Looking for the right effective electron mass among crystals of space group Cm

Among 10 crystals of space group Cm, the aim is one with an effective electron mass of 0.66 mₑ, give or take 0.01 mₑ. The effective electron mass is calculated with PW91 in GPAW for one candidate after another. Before these calculations, the crystal structures had been relaxed with PBE.

The table below lists the band gap of each candidate, taken from earlier calculations.

| candidate | band gap (eV) |
|---|---|
| Zn2Al3InO8 | 2.1 |
| Zn6TeSO4 | 0.9 |
| AlGa2InO6 | 1.7 |
| Zn2CdHgTe4 | 0.3 |
| Al3Ga2InN6 | 2.0 |
| ZnCd3Se4 | 0.6 |
| ZnBe2Cd4HgSe8 | 0.6 |
| Na2LiC3N3O3 | 4.6 |
| ScAl2GaN4 | 3.0 |
| Cd2TeS | 0.4 |

Earlier results for crystals of space group Cm show that those with a larger band gap mostly have a larger effective electron mass as well, which helps guide the choice.

1. A calculation for AlGa2InO6 opens the search and yields 0.23 mₑ.
2. Since the value is below the target, Na2LiC3N3O3 follows, its band gap of 4.6 eV being larger. It returns 0.67 mₑ.

That matches the target of 0.66 mₑ, so this crystal is the one sought.